Selecting a crystal from crystals that contain selenium by its band gap

The task is to find, among 10 crystals that contain selenium, one with a band gap of 4.7 eV to within 0.1 eV. I run PBE0@PBE in GPAW for one candidate after another. I took the structures from an earlier relaxation with PBEsol.

The mean atomic mass of all candidates is known beforehand. It is given in the following table.

```
candidate	mean atomic mass (u)
BeCdSeS (R3m)	58.1
MgCd2SeS2 (I-4m2)	65.4
LiIn2AgSe4 (I-4)	82.5
Bi2SeO2 (I4/mmm)	105.8
Zn3CdSe4 (Cm)	78.1
SiSnSe2S2 (P1)	61.5
MgZn3Se2S2 (P3m1)	55.3
Mg3Pb3Se2S4 (Cm)	81.7
Rb2Se (antifluorite)	83.3
Mg3SeS2 (R3)	36.0
```

For crystals that contain selenium, earlier results link a higher mean atomic mass to a lower value of band gap in most cases. I pick candidates with this in mind.

My first run is for MgZn3Se2S2, and the result is 3.4 eV.

That is too low, so I take a crystal with a lower mean atomic mass next: Mg3SeS2, whose mean atomic mass is 36.0 u. It gives 4.8 eV.

This is the crystal I was looking for, so the search ends here.